The aim is to find the pressure at which the lattice parameter a of ZrO2 (P4_2/nmc) reaches 3.5776 Å, within 0.0010 Å. Calculations with PBEsol in the unnamed plane-wave code are used to answer this. Because the runs were restricted to 0, 1.5, 3 and 6 GPa, intermediate settings are not considered here.

The first run, at 0 GPa, gives 3.5844 Å.

Given that pressure usually shortens the lattice parameters, and that the present value is too high, the setting 1.5 GPa follows. Its result is 3.5771 Å. With this value inside the tolerance, no further runs are needed.